This section follows a search for the biaxial strain in the (100) plane that gives GaInAsP (Pmm2) an in-plane stress of -0.700 GPa, within 0.100 GPa, the in-plane stress being calculated with PBE+D3(BJ) in SIESTA 5.4.2. Only the settings -1, -0.5, +0.5 and +1 % are open to calculation, which means that the value in question has to be located within this fixed set.

A first calculation at +0.5 % yields 0.686 GPa.

It is known that more stretching needs more tensile stress. With the current value too high, this fixes the side on which the search must continue, and the run with -0.5 % returned -0.675 GPa.

The result falls within the tolerance of the target, and the search is complete after two runs.